Search over pressure for the wanted density of CrReO6 (P4/mmm)

For CrReO6 (P4/mmm), we are looking for the pressure that gives a density of 5.71 g/cm³ within 0.01 g/cm³. Each run is a PET-MAD-S 1.6 calculation in UPET 0.3.1. For now, the set of settings we can run is limited to 0, 2.5, 5 and 10 GPa.

We started at 0 GPa and got 5.59 g/cm³.

So far the result is too low. Since pressure raises the density, we moved to 5 GPa next, and that gave 5.71 g/cm³. This meets the target of 5.71 g/cm³ within the tolerance, and the search is finished.